Searching crystals that contain oxygen for a target mean nearest-neighbour distance

Which of 14 crystals that contain oxygen has a mean nearest-neighbour distance of 2.1176 Å, within 0.0200 Å? We calculate the mean nearest-neighbour distance for one candidate at a time with HSE06 in VASP.

The following table gives the known mean atomic mass for each candidate.

```
candidate   structure  mean atomic mass (u)
ZrSiGeSnO8      I-4m2                  36.6
PNO                Cc                  20.3
ZnSiO3            R-3                  28.3
MgO          wurtzite                  20.2
LaYAl2O6       P4/mmm                  37.8
AlBiO3            R3c                  56.8
YAgO2        P6_3/mmc                  57.2
Sr2TaAlO6      P4/mmm                  47.9
TiSiO4           P2_1                  23.3
KGaO2            R-3m                  35.2
SnO2         fluorite                  50.2
Sc3Ga3WO12         R3                  37.9
LaYSi2O7         C2/m                  36.0
ZrTeO          P4/nmm                  78.3
```

For crystals that contain oxygen, earlier results link a higher mean atomic mass to a larger mean nearest-neighbour distance in most cases. The choice of candidates follows this rule.

The first candidate is ZnSiO3. Its mean nearest-neighbour distance comes out as 1.8124 Å. This is too low, so the next candidate has a higher mean atomic mass: Sr2TaAlO6, with 47.9 u. It gives 2.1026 Å. The calculation for Sr2TaAlO6 gives 2.1026 Å, which meets the target. In total the search needed two runs.